The aim is to find, among 11 crystals that contain carbon, one with an elastic constant C11 of 130 GPa to within 10 GPa. Each candidate is calculated in turn with PET-MAD-S 1.6 in UPET. The table lists the formation energy for each candidate, taken from earlier calculations.

```
candidate	formation energy (eV/atom)
ZrC (zinc blende)	-0.435
TiTaNbC3 (P3m1)	-0.856
NbSiC (P4/nmm)	-0.157
Ti3Al2W3C4 (P-3m1)	-0.532
TiSiC2 (R3m)	-0.225
VC (rock salt)	-0.585
Hf2Mo2C3 (R3m)	-0.488
Ta2C (P-31m)	-0.692
HfTi4NbC6 (P3m1)	-0.999
Tl2CS (R-3m)	0.837
TiNb2AlC2 (P6_3/mmc)	-0.796
```

In earlier results for crystals that contain carbon, the formation energy and the elastic constant C11 mostly moved in opposite directions, with a higher formation energy matching a lower elastic constant C11. This informs which candidate comes next. The first result, for Ta2C, is 423 GPa. The result exceeds the target. We move to a higher formation energy and take Tl2CS (0.837 eV/atom), which yields 126 GPa. This is within the tolerance, so this crystal is the one sought.